**Crystals that contain hafnium screened for a given Young's modulus**

Among 8 crystals that contain hafnium, we looked for a crystal with a Young's modulus of 163.05 GPa, within 10.00 GPa. Each candidate was calculated separately with AM05 in VASP. Before the search began, we collected the volume per atom of each candidate from earlier calculations, as shown in the table.

```
candidate	volume per atom (Å³)
HfTaC2 (P4/mmm)	11.5
HfPdGe (half-Heusler)	18.5
HfC (rock salt)	12.2
HfOs (CsCl type)	16.6
HfRu (CsCl type)	16.4
HfPN3 (Amm2)	14.2
HfGeO4 (I-4m2)	12.4
HfNbC2 (P4/mmm)	11.5
```

We used a trend seen in earlier results for crystals that contain hafnium: a larger volume per atom mostly went with a lower Young's modulus. First, HfC was calculated, giving a Young's modulus of 466.12 GPa. Since the value was too high, the next candidate had a larger volume per atom. This was HfOs, with a volume per atom of 16.6 Å³, and it gave 325.93 GPa. With the result too high, we chose HfPdGe, whose volume per atom of 18.5 Å³ was larger. Its calculation gave 161.28 GPa. This crystal met the requirement, and no further candidates were checked.